## Strain along [0001] under uniaxial stress and the mean nearest-neighbour distance of CdSiSe2 (P-6m2)

The question here is at which strain along [0001] under uniaxial stress the mean nearest-neighbour distance of CdSiSe2 (P-6m2) comes within 0.0007 Å of 2.5170 Å. I answered it with rev-vdW-DF2 calculations in VASP. Calculations are possible at -3, -2, -1 and 0 % only, and at no other setting.

My first run was at 0 %, and the result is 2.5316 Å. So far the value is too high. Since stretching a crystal usually moves its atoms apart, I moved to -2 %, which gives 2.5197 Å.

The change went the right way but fell short. Going further, to -3 %, gives 2.5167 Å. That result lies close enough to the target of 2.5170 Å, and the search stops after three runs. An interpolation between the runs gives about -2.90 % for exactly 2.5170 Å.